Our aim is to tune the thickness of a film with (110) faces until the density of states near the Fermi level of CoPt (P4/mmm) equals 1.39 states/eV per atom within 0.02 states/eV per atom, with every step computed using PBE in SIESTA 5.4.2. The structures used here were not relaxed with the same method but had been relaxed beforehand with PBEsol. In answering it, we can draw only on calculations at 5.6, 7.5, 9.4 and 11.3 Å, the settings at which runs are possible.

At 5.6 Å, the initial run gives a value of 1.64 states/eV per atom. With the first setting at the end of the range giving a value that is too high, there is only one direction left in which to look. The search therefore continues with 7.5 Å, which yields 1.44 states/eV per atom. The previous step moved toward the target without reaching it. We therefore continue to 9.4 Å, where the result is 1.40 states/eV per atom. Since this is within the tolerance, no further runs are needed, and the search ends after three runs.

For reference, every run discussed so far is collected in the following table, in the order in which it was carried out.

| thickness (Å) | DOS within 0.2 eV of the Fermi level (states/eV per atom) |
|---|---|
| 5.6 | 1.64 |
| 7.5 | 1.44 |
| 9.4 | 1.40 |